**In search of the right pressure: the product of resistivity and mean free path of Zr (hcp)**

At which pressure does the product of resistivity and mean free path of Zr (hcp) come to 11.4 ×10⁻¹⁶ Ω m², within 0.1 ×10⁻¹⁶ Ω m²? I tried to answer this with PBEsol calculations in the unnamed plane-wave code. The settings available to me were limited to 0, 2, 4 and 6 GPa.

At 0 GPa, the result is 12.4 ×10⁻¹⁶ Ω m². At the edge of the available range, the first setting gives a value above the target. The search is thus restricted to one side. Setting 4 GPa is tried next and yields 11.6 ×10⁻¹⁶ Ω m².

The last step helped but was not enough. Going on to 6 GPa, I obtained 11.0 ×10⁻¹⁶ Ω m². So the target of 11.4 ×10⁻¹⁶ Ω m² cannot be hit with the settings on offer. It lies between the results for the neighbours 4 GPa and 6 GPa, neither within the tolerance. The best of the two is 4 GPa, with 11.6 ×10⁻¹⁶ Ω m². If the value changed in a straight line between them, it would reach the target at about 4.7 GPa.